# The formation energy of crystals that contain titanium and the search for a target value

The question in this part is which of 16 crystals that contain titanium has a formation energy of -1.363 eV/atom, within 0.080 eV/atom, where the formation energy is calculated for one candidate at a time with PET-MAD-S 1.6 in UPET 0.3.1.

Earlier calculations provide the mean nearest-neighbour distance of all the candidates, and these values are collected in the following table.

```
candidate           structure  mean nearest-neighbour distance (Å)
ZrTi2NbN4                Cmmm                                 2.19
Ti3NbSi4                   Pm                                 2.47
MgTi                     R-3m                                 2.92
HfTiS4                   Cmmm                                 2.44
Ti3Al2WC2                P3m1                                 2.28
TiPdSi2                Pmn2_1                                 2.53
BaTiS3       cubic perovskite                                 2.61
TiNb4N5                I4/mmm                                 2.15
TiV                      R-3m                                 2.79
MgTi4InC2               P-6m2                                 2.35
Ti4PdPt3Sn4             P-43m                                 2.67
TiNbRu2               Heusler                                 2.71
TiInCN                    R3m                                 2.21
TiTa                     Pmm2                                 2.72
TiVWN3                   Amm2                                 2.11
ZrHf2TiN2                Amm2                                 2.16
```

Previous results for crystals that contain titanium reveal a tendency for a larger mean nearest-neighbour distance to accompany a higher formation energy, and the candidates were chosen with this in mind.

I started with Ti4PdPt3Sn4, and its formation energy comes out as -0.849 eV/atom. The value is above the target, so the search moves to a candidate with a smaller mean nearest-neighbour distance. This is Ti3NbSi4, whose mean nearest-neighbour distance is 2.47 Å, and it gives -0.780 eV/atom. Against the rule of thumb, Ti3NbSi4 moved the result further from the target, which shows that the mean nearest-neighbour distance alone does not decide the outcome, and the search goes on. Because the last result is too high, TiInCN was taken next, as its mean nearest-neighbour distance of 2.21 Å is smaller, and the calculation gives -0.285 eV/atom. The value for TiInCN moved away from the target instead of toward it, so the mean nearest-neighbour distance is not the whole story, and further candidates were tried. Since the result is too high, I chose a crystal with a smaller mean nearest-neighbour distance next, namely TiNb4N5 (2.15 Å), and it gives -1.346 eV/atom. This value is sufficiently close to the target, so this crystal is the one the search was aiming for.